**The biaxial strain in the (010) plane that gives MgCd3Te4 (Cm) a chosen minimum direct gap**

Runs with PBE+D3(BJ) in VASP 6.6.1 determine the biaxial strain in the (010) plane at which MgCd3Te4 (Cm) has a minimum direct gap of 1.18 eV, within 0.01 eV. Before these calculations, a relaxation with PBEsol fixed the crystal structures. Runs are possible at -1.2, 0, +1.2 and +2.4 % only.

A first run at +2.4 % returns 0.92 eV.
The opening run takes the outermost setting and falls short of the target. No setting lies further out, so the next candidate is +1.2 %. It gives 1.04 eV.
The last two runs, joined by a straight line, point to about -0.2 %. The search takes 0 %, the nearest available, and obtains 1.16 eV.
The direction is right, the step too small. The next run, at -1.2 %, gives 1.18 eV.
This lies within the tolerance, so the search stops here.